We seek a crystal with a density of 2.84 g/cm³, within 0.30 g/cm³, among 14 crystals that contain potassium. Each candidate is calculated in turn with PBE, using VASP 6.6.1.

The candidates and their known mean atomic masses are listed below.

```json
[
  {"candidate": "KNbAl4 (F-43m)", "mean atomic mass (u)": 40},
  {"candidate": "KRe3W (Pm-3m)", "mean atomic mass (u)": 156},
  {"candidate": "KZnBe3 (cubic perovskite)", "mean atomic mass (u)": 26},
  {"candidate": "KZr2 (fluorite)", "mean atomic mass (u)": 74},
  {"candidate": "KTaS3 (P4/mbm)", "mean atomic mass (u)": 63},
  {"candidate": "KI6 (P6/mmm)", "mean atomic mass (u)": 114},
  {"candidate": "K2TaO3 (P-6m2)", "mean atomic mass (u)": 51},
  {"candidate": "K3Ge (P-6m2)", "mean atomic mass (u)": 47},
  {"candidate": "KZn5Ir (P4/mmm)", "mean atomic mass (u)": 80},
  {"candidate": "KCd2P2 (Fmmm)", "mean atomic mass (u)": 65},
  {"candidate": "KAl (R-3m)", "mean atomic mass (u)": 33},
  {"candidate": "KCl2 (R-3m)", "mean atomic mass (u)": 37},
  {"candidate": "KRh3 (Cu3Au type)", "mean atomic mass (u)": 87},
  {"candidate": "KMgF3 (P6_3/mmc)", "mean atomic mass (u)": 24}
]
```

In crystals that contain potassium, the density has mostly increased with the mean atomic mass in earlier results. The search relies on this tendency when choosing candidates.

KZn5Ir is calculated first. The result is 5.95 g/cm³. The value exceeds the target, so the search moves to a lower mean atomic mass. The next candidate, KNbAl4, has 40 u. It yields 3.48 g/cm³. A linear estimate from the last two results places the target near a mean atomic mass of 30 u. The closest remaining candidate is KAl, at 33 u. Its result is 1.75 g/cm³. This result is too low. A crystal with a higher mean atomic mass is taken next. This is KCl2, with a mean atomic mass of 37 u, and it gives 1.93 g/cm³. The search ends without a match. The results so far and the rule that guided the search put the mean atomic mass of the wanted crystal between 37 u and 40 u. None of the untried candidates falls in that range. The closest result was that of KNbAl4, at 3.48 g/cm³.